## Hunting through crystals that contain ruthenium for a target density of states near the Fermi level

The task: find among 14 crystals that contain ruthenium one whose density of states near the Fermi level is 1.16 states/eV per atom, within 0.05 states/eV per atom. I worked through the candidates one at a time with PBE+rVV10L in VASP 6.6.1. Before these calculations, I had relaxed the crystal structures with PBEsol.

I started from the known mean atomic mass of each candidate:

| candidate | mean atomic mass (u) |
|---|---|
| RuPbO3 (cubic perovskite) | 71 |
| Ru3Ge (Cu3Au type) | 94 |
| NbRu (Cmmm) | 97 |
| Sr2ZrRuO6 (P4/mmm) | 46 |
| NbRu (P4/mmm) | 97 |
| LaRu2P2 (I4/mmm) | 81 |
| La2ScRuO6 (P4/mmm) | 52 |
| RuWO5 (Amm2) | 52 |
| SrRuO3 (Imma) | 47 |
| Ta2CoRu (P4/mmm) | 130 |
| NbRu (CsCl type) | 97 |
| SrRuO3 (cubic perovskite) | 47 |
| SrRuS3 (Imma) | 57 |
| TiNb2Ru3 (P-3m1) | 89 |

Earlier results for crystals that contain ruthenium show that those with a higher mean atomic mass mostly have a higher density of states near the Fermi level, and I used this to guide my choice.

The first candidate is SrRuO3 (Imma), and its density of states near the Fermi level comes out as 0.41 states/eV per atom. That is too low, so next comes a crystal with a higher mean atomic mass: TiNb2Ru3, with 89 u. It gives 1.18 states/eV per atom. So this is the crystal the search was meant to find.